## Setting the volume per atom of SnGeSiC (P3m1) by adjusting the strain along [11-20] under uniaxial stress

At which strain along [11-20] under uniaxial stress does the volume per atom of SnGeSiC (P3m1) reach 18.82 Å³, within 0.01 Å³? Calculations with PBE in GPAW answer this. Only the settings -2.4, -1.6, -0.8 and 0 % are available for the runs, so the answer has to be one of these.

We start at -2.4 %. The result is 18.73 Å³. It is known that stretching a crystal usually gives it more volume. Since the value so far is too low, this points the search toward -0.8 %, and that setting gives 18.91 Å³.

The linear estimate from the last two runs is about -1.60 %. The closest setting we can use is -1.6 %, and there the result is 18.82 Å³. Since this value lies within the tolerance, no further run is needed.